This search looks for the biaxial strain in the (010) plane that brings the density of states near the Fermi level of HfNbCo4Si4 (Cmmm) to 0.58 states/eV per atom within 0.01 states/eV per atom, using FLEUR with PBEsol. The structures used here were relaxed beforehand with PBE. The set of settings that can be run is fixed to 0, +0.8, +1.6 and +2.4 %.

The first run, at 0 %, gives 0.50 states/eV per atom. With the first run at the end of the range already too low, every remaining candidate lies on one side. The workflow picks +1.6 % and obtains 0.58 states/eV per atom. Since the value is within the tolerance, the workflow stops at this point.